Target: an effective hole mass of 2.455 mₑ ± 0.004 mₑ for MnTl4SnF12 (R-3m), by adjusting the biaxial strain in the (0001) plane. Calculations: PBEsol, GPAW 26.7.0. Runs are only possible at the settings -1, -0.5, 0, +0.5 and +1 %.

We start at 0 % and obtain 2.474 mₑ.

The value is too high. With a single point the direction is unclear, so we try −1 %, which gives 2.437 mₑ.

From a linear estimate the target lies at about −0.51 %. Running at the nearest setting, −0.5 %, yields 2.453 mₑ.

The result lies within the tolerance, and the search ends after three runs.